### A numerical search through crystals that contain gallium for a wanted minimum direct gap

Which of 11 crystals that contain gallium has a minimum direct gap of 1.3 eV, within 0.1 eV? I calculate the minimum direct gap candidate by candidate with r2SCAN+D3(BJ) in VASP. The geometries had been relaxed with PBE+D3(BJ) before I ran these calculations. The table lists the known mean atomic mass of each candidate.

| candidate | structure | mean atomic mass (u) |
|---|---|---|
| GaS | P6_3mc | 50.89 |
| GaInTe2 | R3m | 109.94 |
| GaCuO2 | P6_3/mmc | 41.32 |
| GaTe | P6_3/mmc | 98.66 |
| GaSe | P6_3/mmc | 74.35 |
| GaTe | R3m | 98.66 |
| Ga3InSeS3 | P3m1 | 62.39 |
| Al2GaB3N6 | Amm2 | 20.01 |
| GaS | P6_3/mmc | 50.89 |
| GaInSe2 | P3m1 | 85.62 |
| GaAgH4O4 | P2/m | 24.56 |

In earlier results for crystals that contain gallium, the ones with a higher mean atomic mass have mostly shown a smaller minimum direct gap. This guides which candidate I try next.

1. My first calculation is for GaTe (P6_3/mmc). It gives 1.0 eV.
2. Since the result falls short of the target, I choose GaSe, with a lower mean atomic mass of 74.35 u. It yields 1.3 eV.

This is the crystal sought. The search is complete.